A beginner's guide to choosing among crystals that contain iron by volume per atom

Which of 9 crystals that contain iron has a volume per atom of 11.067 Å³, within 0.200 Å³? We calculate the volume per atom with PBE in VASP 6.6.1, one candidate at a time. The table below gives the mean atomic mass of each candidate, which we know beforehand.

```
candidate            mean atomic mass (u)
Fe3Se2S (P-3m1)                        60
Fe2Ni2PdPt (P2/m)                      88
Mn3Fe2 (I4/mmm)                        55
Tb2Ga3Fe14C2 (C2/m)                    63
TmFe2Ni (P6_3/mmc)                     85
FeCo (P2_1/m)                          57
AlFe3B (Pm-3m)                         41
Mn5FeAs4 (Cmc2_1)                      63
Fe3Pt3SbAs2 (P-62m)                   114
```

Among crystals that contain iron, earlier results show that the volume per atom is mostly larger when the mean atomic mass is higher. This guides our choice of candidate.

To begin, we take FeCo, which gives 11.390 Å³. To bring the value down toward the target, we try Mn3Fe2, with a lower mean atomic mass of 55 u. The result is 11.120 Å³. This crystal matches the target closely enough, and the search is complete.